Calculations with r2SCAN in the unnamed plane-wave code were run to find the isotropic strain that brought the volume per atom of YP (zinc blende) to 34.59 Å³ within 0.09 Å³. The calculations could be set up at 0, +2.98, +3.4 and +3.63 % and at no other settings.

The starting point was +2.98 %. The result was 33.96 Å³. The last result was too low. The next setting, +3.4 %, was chosen on the side indicated by the fact that a stretched lattice has more volume per atom. It gave 34.37 Å³.

By linear estimate from the two latest runs, the target lay near +3.63 %. The next run used +3.63 % and gave 34.60 Å³. The tolerance was met, and the search ended here.